# The net spin moment per atom across films with (001) faces that contain oxygen and a match to the target

I went looking among 10 films with (001) faces that contain oxygen for one with a net spin moment per atom of 1.0 μB (tolerance 0.1 μB), running SIESTA 5.4.2 with PBEsol on one candidate after another. From earlier calculations, the density of states near the Fermi level of each candidate is already known:

\begin{tabular}{lrrr}
\hline
candidate & crystal structure & film & DOS within 0.2 eV of the Fermi level (states/eV per atom) \\
\hline
Sr2CrO4(001) & I4/mmm & 12.7 Å & 0.40 \\
FeNiCuO3(001) & – & 13 Å, Cu at the surface & 0.62 \\
Ti3O5(001) & Cmcm & 14.9 Å & 0.50 \\
SrNiO2(001) & Cmcm & 5.6 Å & 0.72 \\
FeCoNiO3(001) & – & 13 Å, Co at the surface & 1.26 \\
MoO2(001) & P4\_2/mnm & 6.3 Å & 0.32 \\
LiFeO2(001) & I4\_1/amd & 4.1 Å & 0.33 \\
VO2(001) & rutile & 5.6 Å & 0.49 \\
CrFeNiO3(001) & – & 13 Å, Cr at the surface & 0.83 \\
Fe2NiO3(001) & – & 13 Å, Fe at the surface & 0.68 \\
\hline
\end{tabular}

Among films with (001) faces that contain oxygen, a higher density of states near the Fermi level has mostly gone with a larger net spin moment per atom in earlier results. I let that steer which candidate to try. The first crystal I calculated was VO2(001), which gave 0.3 μB. That was too low. I tried CrFeNiO3(001) next, with a density of states near the Fermi level of 0.83 states/eV per atom, which is higher, and found 1.5 μB. A linear estimate from the two latest results gives a density of states near the Fermi level near 0.69 states/eV per atom. I picked Fe2NiO3(001), whose density of states near the Fermi level of 0.68 states/eV per atom is closest, and found 1.7 μB. The result for Fe2NiO3(001) moved away from the target, against the rule of thumb, so the density of states near the Fermi level clearly isn't all that counts. I carried on with the search. Since the value is too high, the search moves to a lower density of states near the Fermi level and takes Ti3O5(001) (0.50 states/eV per atom), which yields 0.0 μB. From a linear estimate based on the last two results, the target should be near a density of states near the Fermi level of 0.61 states/eV per atom. The closest remaining candidate is FeNiCuO3(001), at 0.62 states/eV per atom, which gave 1.1 μB. So this is the crystal I was looking for, and I stopped after five runs.